Setting the mean nearest-neighbour distance of Al5B2As5P2 (R3m) by biaxial strain in the (0001) plane

For Al5B2As5P2 (R3m), which biaxial strain in the (0001) plane gives a mean nearest-neighbour distance of 2.256 Å within 0.001 Å? Calculations with GFN1-xTB in tblite answer this. The run grid is fixed at 0, +1, +2 and +3 %. Points between these settings cannot be run.

First run, at +3 %: 2.276 Å.

The last result was too high. The next step follows because stretching a crystal usually moves its atoms apart. It is +1 %, which gives 2.263 Å.

The last two points, joined by a straight line, hit the target near −0.1 %. Next run: 0 %. Result: 2.256 Å.

This falls within the tolerance, and the search is done.